## Finding a match in Young's modulus among crystals of three elements

The goal is to find, among 10 crystals of three elements, a crystal whose Young's modulus is 101.92 GPa to within 8.00 GPa. The Young's modulus was computed with SevenNet-l3i5 in SevenNet, candidate by candidate.

Here is the volume per atom for each candidate, taken from earlier calculations:

| candidate | structure | volume per atom (Å³) |
|---|---|---|
| SrCaH4 | Pmn2_1 | 13.4 |
| Al5CuRu | P-6m2 | 15.0 |
| Lu3In2N5 | C2/m | 13.2 |
| NiIrGe2 | Pmn2_1 | 14.9 |
| Mg4ZnO5 | Immm | 9.8 |
| GaInSb2 | R3m | 33.3 |
| SrCa2N2 | P-3m1 | 18.9 |
| Si3Ge3N8 | R3 | 10.7 |
| GeSn4C3 | P-43m | 19.0 |
| RbPbI3 | cubic perovskite | 51.4 |

What helps here is that, in earlier results for crystals of three elements, a larger volume per atom has mostly come with a lower Young's modulus. So the volume per atom can guide which one to check.

1. Starting with Mg4ZnO5, the calculated Young's modulus is 225.25 GPa.
2. Too high. Moving to a larger volume per atom, the next candidate is GaInSb2 (33.3 Å³), which gives 37.85 GPa.
3. Too low. Moving to a smaller volume per atom, the next candidate is GeSn4C3 (19.0 Å³), which gives 98.48 GPa.

This crystal fits 101.92 GPa, which means the search is over after three runs.